Calculations with PBE+D3 in CP2K were used to find the biaxial strain in the (001) plane at which ZnGeN2 (Pna2_1) attains a minimum direct gap of 1.73 eV, within 0.01 eV. No settings other than -2, -1, 0, +1 and +2 % can be used in the calculations.

The calculation at +2 %, the first of the series, gave 1.57 eV.

Since the first run, at the outermost setting, gave too low a value, only one direction was left open. Accordingly, +1 % was examined next, and 1.67 eV was obtained.

By a linear estimate, the target is reached at about +0.4 %. The run at the nearest setting, 0 %, yielded 1.73 eV.

With this, the target was reached to within the tolerance after three runs in total.

All runs are summarized below in chronological order.

```
strain (%)	minimum direct gap (eV)
2	1.57
1	1.67
0	1.73
```